We look among 14 films with (100) faces that contain nitrogen for one whose electron affinity is 3.135 eV, to within 0.090 eV. Each candidate is calculated separately with HSE06@PBE in GPAW. Structure relaxation was done separately, with PBE.

Known band gaps of the candidates, from earlier calculations:

| candidate | crystal structure | film | band gap (eV) |
|---|---|---|---|
| Ga4AsP2N(100) | – | 8 Å, N at the surface | 2.066 |
| Al3As2N(100) | I-4m2 | 9.4 Å | 1.181 |
| YAl3N4(100) | C2/m | 14.8 Å | 2.210 |
| AlIn2N3(100) | – | 10 Å, In at the surface | 1.789 |
| CsCSN(100) | – | 8 Å, S at the surface | 4.977 |
| Al5P4N(100) | Imm2 | 3.7 Å | 2.914 |
| Ga2InN3(100) | Cmc2_1 | 15.0 Å | 2.086 |
| MgSiN2(100) | Pna2_1 | 5.3 Å | 3.486 |
| GaInN2(100) | Pmn2_1 | 8.5 Å | 1.667 |
| ZnSiN2(100) | Pna2_1 | 13.2 Å | 3.396 |
| Al4N3F3(100) | C2 | 12.3 Å | 2.829 |
| GaAlN2(100) | Pmn2_1 | 9.5 Å | 3.592 |
| Mg2SiSnN4(100) | I-4 | 4.7 Å | 1.690 |
| InAlN2(100) | Pna2_1 | 11.5 Å | 1.982 |

The choice is guided by earlier results for films with (100) faces that contain nitrogen, in which a larger band gap mostly meant a smaller electron affinity.

The first crystal calculated is Ga4AsP2N(100). Result: 3.778 eV. Too high, so we go to a larger band gap: Al5P4N(100) (2.914 eV), which gives 3.516 eV. Since that is too high, we pick a crystal with a larger band gap, namely ZnSiN2(100) at 3.396 eV. It gives 3.135 eV. This crystal meets the condition, and the search ends here.